Debye temperature across crystals that contain tin: finding a match to the target

Here 15 crystals that contain tin are screened for a Debye temperature of 465 K, with a tolerance of 20 K, by calculating one candidate after the other with PET-OMat-S+D3(BJ) in UPET.

The mean atomic mass is already known for every candidate and is listed below.

\begin{tabular}{lrr}
\hline
candidate & structure & mean atomic mass (u) \\
\hline
Cd2GeSnP4 & P1 & 67.5 \\
Si5SnN8 & Pm & 26.5 \\
SiGeSn2 & R3m & 84.5 \\
Cd5SnSeS5 & Cm & 76.7 \\
SnSO & P2\_13 & 55.6 \\
Sr2CaGa3Sn3H3 & R3 & 65.3 \\
Si3Ge6Sn5 & R3m & 79.5 \\
MgCdSn2As4 & I-4 & 84.2 \\
Hf2AgIrSn2 & R3m & 149.1 \\
MgSn2I6 & P-31m & 113.7 \\
Ge2SnN4 & P2\_1/m & 45.7 \\
Si6GeSn5 & P3m1 & 69.6 \\
Si3Ge2SnN8 & Pm & 32.9 \\
Cs2SnBr6 & Fm-3m & 96.0 \\
SiSn3C4 & P-43m & 54.0 \\
\hline
\end{tabular}

The choice of candidates is guided by earlier results for crystals that contain tin, in which a higher mean atomic mass has mostly gone together with a lower Debye temperature.

The search begins with SnSO, for which the Debye temperature is 259 K. Being too low, this calls for a candidate with a mean atomic mass that is lower. Si5SnN8, at 26.5 u, gives 692 K. The last two results, joined by a straight line, suggest a mean atomic mass of about 41.8 u. That makes Ge2SnN4 the next choice, with 45.7 u, and it returns 464 K. This crystal fits the requirement, so no further candidates need to be checked.